### Finding the thickness of a film with (001) faces that gives TiO2 (I4_1/amd) the wanted electron affinity

For TiO2 (I4_1/amd) I looked for the thickness of a film with (001) faces that gives an electron affinity of 4.350 eV, accepting a deviation of up to 0.020 eV. The calculations were done with PBE in the unnamed plane-wave code. The settings open to me are 4.9, 9.7, 14.6 and 19.4 Å. Nothing in between can be run.

My first setting was 19.4 Å, which gives 4.811 eV. The first run was at the end of the setting range, and its value was too high. With only one direction left, I moved to 9.7 Å, which gave 4.755 eV.

The direction was right, but the step was too short. The next run is at 4.9 Å, with 4.340 eV. This value is acceptable, and I stopped the search.

The table below lists every run described above, in the order I made them.

\begin{tabular}{lr}
\hline
thickness (Å) & electron affinity (eV) \\
\hline
19.4 & 4.811 \\
9.7 & 4.755 \\
4.9 & 4.340 \\
\hline
\end{tabular}